## Finding a target shear modulus among crystals of space group Pm-3m

Question: which of 10 crystals of space group Pm-3m has a shear modulus of 27.01 GPa, within 5.00 GPa? Shear modulus was calculated one candidate at a time with PBEsol in SIESTA 5.4.2.

For reference, here is the volume per atom of every candidate, taken from earlier calculations:

| candidate | volume per atom (Å³) |
|---|---|
| CsNa3Cl4 | 29.60 |
| Pb4Te3S | 32.21 |
| Ag3SbTe4 | 25.53 |
| Ca3CO | 17.95 |
| Na3IO | 20.52 |
| Zr4PN3 | 13.52 |
| La3SnO | 25.24 |
| Pt4SeS3 | 16.14 |
| ScHg3C | 18.92 |
| TaMo3C4 | 10.42 |

Previous results for crystals of space group Pm-3m say that a larger volume per atom mostly means a lower shear modulus, at least within this group. The search relies on that. I started with Pt4SeS3. Result: 38.62 GPa. Too high. Moving to a larger volume per atom, I ran Ca3CO (volume per atom 17.95 Å³) and got 56.34 GPa. Ca3CO breaks the expected trend, which shows that volume per atom does not account for everything. Since the value is too high, a larger volume per atom is needed. Na3IO, with 20.52 Å³, gives 22.84 GPa. That is close enough to 27.01 GPa to be within the tolerance, so this crystal is the one sought.